### Screening crystals with the cubic perovskite structure that contain fluorine for a target formation energy

This search looks among 9 crystals with the cubic perovskite structure that contain fluorine for one with a formation energy of -2.56 eV/atom, within 0.05 eV/atom. Candidates are calculated one by one with LDA in GPAW. Earlier calculations give the volume per atom of each candidate. The table lists these values.

```
candidate  volume per atom (Å³)
RbNiF3                    12.39
RbMnF3                    14.18
BaLiF3                    11.96
CaLiF3                     9.69
LiPbF3                    10.98
TiClF3                    11.87
RbCuF3                    12.69
TaClF3                    12.66
RbMgF3                    12.64
```

Among crystals with the cubic perovskite structure that contain fluorine, a larger volume per atom mostly goes with a higher formation energy. This follows from earlier results and guides the search.

RbMgF3 is the first candidate. It gives -3.50 eV/atom.

This is under the target. Next is RbMnF3, with a larger volume per atom of 14.18 Å³. The result is -2.58 eV/atom.

The result is close enough to the target of -2.56 eV/atom. This crystal is the answer, found after two runs.